### Searching crystals that contain tantalum for a given shear modulus

Find, among 13 crystals that contain tantalum, one with a shear modulus of 46 GPa within 5 GPa. Each candidate is calculated in turn with PET-OMAD-S in UPET.

Start from formation energy, known for each candidate from earlier calculations.

| candidate | formation energy (eV/atom) |
|---|---|
| HfTi2Ta2Si5 (R3m) | -0.38 |
| TaNbMo4P6 (Cm) | -0.85 |
| ScTaC2 (R-3m) | -0.76 |
| TaNbP2 (Pc) | -1.07 |
| TaNb (P2_1/m) | 0.00 |
| Ta3VW2C6 (P-6) | -0.04 |
| HfTaV2N4 (P3m1) | -1.37 |
| TaNbP2 (R-3m) | -0.59 |
| TaV2 (cubic Laves) | -0.09 |
| TaNbWMoAs8 (Cm) | -0.39 |
| HfTa3C4 (I4/mmm) | -0.80 |
| Ta2Rh (I4/mcm) | -0.30 |
| Ta2WMoN4 (P3m1) | -0.90 |

Guide: in earlier results for crystals that contain tantalum, the shear modulus is mostly lower where the formation energy is higher. The first candidate is Ta2Rh, with a shear modulus of 55 GPa. Since the value is too high, TaV2 follows, its formation energy being higher at -0.09 eV/atom. It yields 49 GPa. This is the crystal sought, found after two runs.